**Finding the biaxial strain in the (010) plane that gives SrAg4PbO4 (C2) a target in-plane stress**

Runs with MACE-MPA-0 in MACE are used to find the biaxial strain in the (010) plane at which the in-plane stress of SrAg4PbO4 (C2) equals -2.08 GPa within 0.20 GPa. Calculations are available only at the following settings: -3, -1.5, +1.5 and +3 %.

The search begins at +1.5 %, with a result of 1.14 GPa. So far the result is too high. It is known that more stretching needs more tensile stress. The search therefore continues with -3 % and obtains -2.17 GPa. Here the result meets the tolerance, and the search ends. Interpolating between the runs puts the exact value of -2.08 GPa at about -2.88 %.